SiGe3O8 (Immm): the biaxial strain in the (001) plane needed for a wanted minimum direct gap

Using PBE in FLEUR, I look for the biaxial strain in the (001) plane at which SiGe3O8 (Immm) reaches a minimum direct gap of 2.17 eV, within 0.04 eV. Available settings: -3, -2, -1 and 0 %. Calculations at other settings are not possible.

At 0 %, the result is 1.92 eV. My first run used the setting at one end of the range, and its result came out too low. That leaves only settings on one side, so I ran -2 % next, which gives 2.44 eV.

From a straight line through the last two points, the target lies at roughly -1.0 %. I use -1 % and get 2.18 eV. That is within the tolerance, so the search ends here.